The aim is a volume per atom of 12.145 Å³ for BaSrTi2O6 (Pm), within 0.020 Å³, by changing the pressure. Each setting was calculated with PBEsol, using VASP 6.6.1. Keep in mind that we can only run the calculations at 0, 1.5, 3 and 6 GPa, so the answer has to be one of those settings.

At 0 GPa, the starting point, the result is 12.320 Å³. The current result is too high, and pressure lowers the volume per atom. Putting those two together, the next setting to try was 3 GPa. It gave 12.076 Å³. The last two points, joined by a straight line, hit the target at about 2.2 GPa. The nearest setting to that is 1.5 GPa, which comes out at 12.194 Å³. Neither 1.5 GPa nor 3 GPa gives a value within the tolerance, although the target of 12.145 Å³ lies between their results and they are adjacent settings. The closest is 1.5 GPa, with 12.194 Å³. A linear estimate places the target at about 2.1 GPa.